Finding the share of Ga replaced by Al that gives GaIn3TeSe3 (P3m1) a chosen density

At which share of Ga replaced by Al does the density of GaIn3TeSe3 (P3m1) reach 5.229 g/cm³, within 0.020 g/cm³? We answer this with PBE+D3(BJ) calculations in the unnamed plane-wave code. We can run the calculation only at 0, 33.3, 66.7 and 100 %.

We begin at 33.3 % and obtain 5.321 g/cm³.

The result lies above the target. Since a single run does not show the direction, we try 0 % next and obtain 5.423 g/cm³.

Drawing a straight line through the last two results, we expect the target at about 63 %. The nearest setting we can use is 66.7 %, which yields 5.220 g/cm³.

The result is close enough to the target of 5.229 g/cm³, so no further run is needed.

All runs from the preceding discussion appear in the table below in the order of their execution.

```
share replaced (%),density (g/cm³)
33.3,5.321
0,5.423
66.7,5.220
```